For CoB (Cmcm), we search for the strain along [100] under uniaxial stress at which the density equals 7.378 g/cm³ within 0.004 g/cm³. All runs use PET-OMat-S in UPET 0.3.1. The set of possible settings consists of -1.2, 0, +1.2 and +2.4 % and nothing in between.

A first run at 0 % returns 7.409 g/cm³. We know that stretching a crystal usually lowers its density. With the current value too high, this points to +1.2 %, which yields 7.379 g/cm³. This matches the target 7.378 g/cm³ within the tolerance, so no further run is needed. The search uses two runs.